This section determines the strain along [001] under uniaxial stress for which the density of PbS (rock salt) is 7.307 g/cm³ within 0.009 g/cm³. All runs use PET-OMat-S in UPET. Runs are available at -1.5, -0.75, 0, +0.75 and +1.5 % and at no intermediate or further settings.

The run at −0.75 % is the first and gives 7.391 g/cm³. Because stretching a crystal usually lowers its density, a value that is too high indicates which side to search. The next setting was 0 %, and the result was 7.346 g/cm³. A linear estimate from the last two results gives about +0.65 %. The closest setting that can be used is +0.75 %, and it gives 7.302 g/cm³. This is within the tolerance, so the search ends after three runs.